At which share of In replaced by Al does the mean nearest-neighbour distance of In2PN (Pmc2_1) reach 2.185 Å, within 0.010 Å? We answer this with a series of PBE calculations in VASP 6.6.1. Runs were possible at 0, 25, 62.5, 87.5 and 100 % and at no other settings, which limits the question to these points.

Starting at 62.5 %, the calculation returns 2.109 Å. The value is too low. Because one run cannot indicate the direction, a second one at 0 % is needed, and it gives 2.298 Å. A straight line through the last two runs reaches the target at about 37 %. The nearest available setting is 25 %, which gives 2.182 Å. The value is therefore acceptable, and the search concludes after three runs in total.